Calculations with rev-vdW-DF2 (CP2K 2026.2) were used to establish which biaxial strain in the (001) plane brings the volume per atom of ZrHfO4 (P-4m2) to 10.970 Å³, with a tolerance of 0.030 Å³. Only the settings -1.2, 0, +1.2 and +2.4 % were accessible in the calculations.

A value of 11.186 Å³ is obtained in the first run, at 0 %. The value obtained so far is too high. Since stretching a crystal usually gives it more volume, the next run uses −1.2 %, which gives 10.974 Å³. This lies within the tolerance, so the search ends here.